At which biaxial strain in the (001) plane does the volume per atom of SiGe (zinc blende) reach 21.46 Å³, within 0.03 Å³? We answer this with a series of r2SCAN calculations in the unnamed plane-wave code. Because the runs could be performed only at -1, -0.5, 0, +0.5 and +1 %, the search for the wanted value is restricted to these settings.

Starting at 0 %, the calculation returns 21.31 Å³.

The value so far was too low. Because stretching a crystal usually gives it more volume, the next run used +0.5 %, which gave 21.45 Å³. This meets the target of 21.46 Å³ within the tolerance, and the search stops.